### A crystal with a chosen surface energy from among films that contain tantalum

We seek, among 11 films that contain tantalum, a crystal with a surface energy of 1.0 J/m² to within 0.1 J/m². Each candidate is calculated in turn with MACE-MPA-0, using MACE. The mean nearest-neighbour distance of each candidate is already known from earlier calculations and is listed in the following table.

```
candidate        crystal structure    film  mean nearest-neighbour distance (Å)
TaNb2C3(010)                  Immm   6.7 Å                                 2.18
TiTaSi2Ge2(110)               F222   4.2 Å                                 2.54
TaNO(001)                     C2/m   6.4 Å                                 1.93
TiTaWC3(11-20)                P3m1   4.6 Å                                 2.11
TaMo2(100)                    Fmmm   7.9 Å                                 2.67
HfTaSi2(11-20)                R-3m   7.3 Å                                 2.53
TaWN2(11-20)                  P3m1   9.1 Å                                 1.98
TiTaC2(110)                 P4/mmm   4.4 Å                                 2.08
TaMo5(010)                    Cmmm   6.7 Å                                 2.73
TaN(10-10)                   P-62m  15.0 Å                                 2.02
TaMoN2(100)                   Imm2   7.2 Å                                 2.11
```

Earlier results for films that contain tantalum show that those with a larger mean nearest-neighbour distance mostly have a higher surface energy as well, and this guides the choice among the candidates.

The search starts with TiTaC2(110), and the result is 2.2 J/m².

To bring the result down, a crystal with a smaller mean nearest-neighbour distance is chosen, namely TaWN2(11-20) at 1.98 Å, and it yields 1.0 J/m².

The value lies within the tolerance, so this is the crystal the search was meant to find.